# Tuning the density of TiC (rock salt) by biaxial strain in the (001) plane

The goal is a density of 4.77 g/cm³ for TiC (rock salt), within 0.01 g/cm³. We vary the biaxial strain in the (001) plane and calculate with PET-OMat-S in UPET 0.3.1. Calculations are available only at -0.75, 0, +0.75 and +1.5 %.

At 0 %, the result is 4.87 g/cm³. Because stretching a crystal usually lowers its density, a result that is too high points to +0.75 %. That setting gives 4.82 g/cm³. The last two runs suggest, by a straight line, about +1.50 %. The closest setting we can use is +1.5 %. It yields 4.77 g/cm³. This value is close enough to 4.77 g/cm³. The search is complete after three runs.

A full list of the runs, in order, is given below.

| strain (%) | density (g/cm³) |
|---|---|
| 0 | 4.87 |
| 0.75 | 4.82 |
| 1.5 | 4.77 |